Calculations with PBEsol in the unnamed code are used to find a suitable pressure for Yb (fcc). The target is a shortest interatomic distance of 3.73 Å. The tolerance is 0.03 Å. The available settings are limited to -2, -1, 0, 1.8, 4.2, 9, 18, 30, 45 and 60 GPa.

Run one uses 0 GPa. It yields 3.58 Å.

The current value is too low. It is known that pressure usually brings the atoms closer together. The search therefore moves to -2 GPa, which gives 3.72 Å. The result matches the target of 3.73 Å within the tolerance. No further runs are needed.